A target density of 6.516 g/cm³ for Ba2TiSnO6 (Pmm2), within 0.006 g/cm³, is approached by varying the strain along [001] under uniaxial stress, with each run computed using r2SCAN in VASP. No settings other than -1.6, -0.8, 0, +0.8 and +1.6 % were available for the calculations.

An initial run at 0 % yields 6.573 g/cm³. The current value was too high. Given that stretching a crystal usually lowers its density, a run at +0.8 % was carried out, and 6.543 g/cm³ was found. A linear estimate from the last two runs places the target near +1.52 %, so the closest available setting, +1.6 %, is used next and yields 6.514 g/cm³. The tolerance is therefore satisfied, and the search was completed after three runs.